## Screening crystals that contain selenium for a chosen value of the Fermi velocity

Calculations with PBE in Quantum ESPRESSO are used, one candidate at a time, to find which of 9 crystals that contain selenium has a Fermi velocity of 6.982 ×10⁵ m/s to within 0.200 ×10⁵ m/s. The table below lists the mean nearest-neighbour distance of each candidate, taken from earlier calculations.

```
candidate    structure  mean nearest-neighbour distance (Å)
AgSnTeSe           R3m                                 2.91
GaInSe2         P4/mmm                                 2.86
CuSe       zinc blende                                 2.38
TlSe         CsCl type                                 3.25
Fe2TeSe          P-6m2                                 2.52
GaSe         NiAs type                                 2.79
Na2SeO          P4/mmm                                 2.55
AuSnTeSe           R3m                                 2.89
CoPtSe2           R-3m                                 2.36
```

For crystals that contain selenium, earlier results indicate that a larger mean nearest-neighbour distance usually comes with a higher Fermi velocity. The search uses this as a guide.

1. First, Na2SeO is calculated, giving a Fermi velocity of 4.129 ×10⁵ m/s.
2. With the value too low, AgSnTeSe follows, having a larger mean nearest-neighbour distance of 2.91 Å. It gives 7.989 ×10⁵ m/s.
3. From a straight line through the last two points, a mean nearest-neighbour distance of about 2.82 Å should meet the target. The nearest candidate left is GaSe, at 2.79 Å, giving 7.975 ×10⁵ m/s.

After three runs, the search ends without a match. Going by the results so far and the rule that guided the search, the wanted crystal should have a mean nearest-neighbour distance between 2.55 Å and 2.79 Å, yet none of the untried candidates falls in that range. The closest result was that of GaSe, with 7.975 ×10⁵ m/s.